**Determination of the biaxial strain in the (111) plane at which ZrN (rock salt) attains a specified density**

A value of the biaxial strain in the (111) plane is sought for which ZrN (rock salt) has a density of 7.434 g/cm³, within 0.010 g/cm³. The density is calculated with r2SCAN using VASP. No settings other than -2.4, -1.6, -0.8 and 0 % are available for runs.

Starting at 0 %, the calculation yields 7.238 g/cm³.

Because stretching a crystal usually lowers its density, a value that is too low indicates on which side the search should continue. Accordingly, −1.6 % is tried next, and 7.369 g/cm³ is obtained.

From a straight line through the two latest points, the target is expected at about −2.39 %. A run at −2.4 %, the nearest possible setting, gives 7.440 g/cm³.

Agreement with the target within the tolerance is reached, and the search is closed, three runs having been made.